Finding the biaxial strain in the (001) plane that sets the density of BaSe (rock salt)

The density of BaSe (rock salt) should come to 4.905 g/cm³, give or take 0.010 g/cm³. We vary the biaxial strain in the (001) plane and compute the density with r2SCAN+D3(BJ) in GPAW 26.7.0. The search is limited to -0.75, 0, +0.75 and +1.5 %. Runs at other settings are not possible.

First run: 0 %, giving 4.945 g/cm³. So far the result is too high. We know that stretching a crystal usually lowers its density. This points to +0.75 %, which gives 4.881 g/cm³. The search ends without a match. The target of 4.905 g/cm³ falls between the results for 0 % and +0.75 %, but both miss the tolerance. +0.75 % comes closest, at 4.881 g/cm³. Linear interpolation gives about +0.47 % for the target.